# A wanted maximum zone-centre phonon frequency without LO shift sought among crystals with the wurtzite structure

The search concerns 8 crystals with the wurtzite structure, of which one with a maximum zone-centre phonon frequency without LO shift of 684 cm⁻¹ (within 10 cm⁻¹) is wanted. Each maximum zone-centre phonon frequency without LO shift is calculated separately with PBEsol in ABINIT.

Known values of the mean atomic mass are given for all candidates in the following table.

<table>
<tr><th>candidate</th><th>mean atomic mass (u)</th></tr>
<tr><td>SiC</td><td>20</td></tr>
<tr><td>BeO</td><td>13</td></tr>
<tr><td>BP</td><td>21</td></tr>
<tr><td>CdO</td><td>64</td></tr>
<tr><td>BN</td><td>12</td></tr>
<tr><td>GaN</td><td>42</td></tr>
<tr><td>InN</td><td>64</td></tr>
<tr><td>AlN</td><td>20</td></tr>
</table>

Earlier results for crystals with the wurtzite structure indicate that a higher mean atomic mass mostly comes with a lower maximum zone-centre phonon frequency without LO shift, and the candidates are chosen with this in mind.

BN is calculated first and yields 1118 cm⁻¹. As the value is too high, CdO is calculated next, its mean atomic mass being higher at 64 u. The result is 433 cm⁻¹. The last two results, joined by a straight line, suggest a mean atomic mass of about 45 u. Among those left, GaN (42 u) is closest, and it gives 678 cm⁻¹. The target is met by this crystal, so no further candidates are examined.